At what strain along [100] under uniaxial stress does the minimum direct gap of BeO (P4_2/mnm) come to 7.17 eV (within 0.01 eV)? To find out, we ran LDA calculations in VASP. Runs can only be done at the following settings: 0, +1.5, +3 and +4.5 %.

At 0 %, the first calculation gives 7.41 eV. With the first run at one end of the range and its value too high, the remaining choices all lie on one side. Running +3 % gives 7.26 eV. A linear estimate from the last two runs gives about +4.8 %. The nearest setting we can use is +4.5 %, and it gives 7.17 eV. The target of 7.17 eV is met within the tolerance, and the search ends here.